The workflow varies the share of Ge replaced by P for SiGe (P-6m2). It stops when the calculated lattice parameter c is within 0.0030 Å of 6.4161 Å. All runs use PET-OMAD-S in UPET. Calculations are restricted to the settings 0, 4.17, 6.25 and 12.5 %.

The search starts at 0 %. The result is 6.4314 Å. With 6.25 %, the second run gives 6.4082 Å. It is chosen because the first run, made at the end of the range, gave a value that is too high. Only one side of the range was left to search. Fitting a straight line to the last two runs gives an estimate of 4.1 %. The run is made at 4.17 %, the nearest available setting. The result is 6.4167 Å. The result 6.4167 Å at 4.17 % meets the target. In total, three runs were made.

The following table summarizes every run. Rows follow the order in which the runs were made.

```
share replaced (%)   c (Å)
0                   6.4314
6.25                6.4082
4.17                6.4167
```